### Determination of the share of Al replaced by Cd at which Al4GaAs5 (Cm) attains a specified distance to the site's neighbours

This entry documents a search for the share of Al replaced by Cd at which Al4GaAs5 (Cm) attains a distance to the site's neighbours of 2.5881 Å (tolerance 0.0060 Å), using PBEsol in VASP. The search is restricted to the computed settings, namely 0, 8.33, 12.5 and 25 %.

A first calculation at 12.5 % gives 2.6053 Å.

The value is higher than required. A second run, at 8.33 %, is needed to see which way it changes, and it gives 2.5911 Å.

This value lies within the tolerance of the target, and the search stops after two runs.